# Finding a target elastic constant C11 among crystals that contain magnesium

Among 13 crystals that contain magnesium, which one has an elastic constant C11 of 53.07 GPa, within 10.00 GPa? I find out with PBE calculations in GPAW, one crystal at a time. Earlier calculations give the formation energy for each candidate, as listed here.

| candidate | structure | formation energy (eV/atom) |
|---|---|---|
| MgGeN2 | P3m1 | −0.3404 |
| Mg2TeSe | P-6m2 | −0.9969 |
| Mg7Ta | Fm-3m | 0.1721 |
| Na4Mg2CS2 | P4/mmm | −0.1679 |
| Y2MgSe4 | spinel | −1.7270 |
| MgZn5O6 | P31m | −1.6227 |
| MgPb3 | P-6m2 | −0.0159 |
| MgTiO3 | R3c | −2.9175 |
| MgFeCo2 | Heusler | 0.0645 |
| MgSiO3 | R3c | −2.5405 |
| Mg2MnIn | Heusler | 0.1639 |
| LiMgHg | half-Heusler | −0.0651 |
| Mg3Pd | Cu3Au type | −0.3579 |

In earlier results for crystals that contain magnesium, the formation energy and the elastic constant C11 mostly move in opposite directions: a higher formation energy usually means a lower elastic constant C11. I let this guide the search. I start with Mg2TeSe. The calculation gives 87.12 GPa. Too high. The next candidate should have a higher formation energy, so I pick Mg3Pd (−0.3579 eV/atom), which gives 77.30 GPa. The result is above the target. I therefore choose Na4Mg2CS2, with a higher formation energy of −0.1679 eV/atom, and get 72.80 GPa. This is too high, so I take a crystal with a higher formation energy next: MgPb3, whose formation energy is −0.0159 eV/atom. It gives 54.73 GPa. This is the crystal I was after, which ends the search.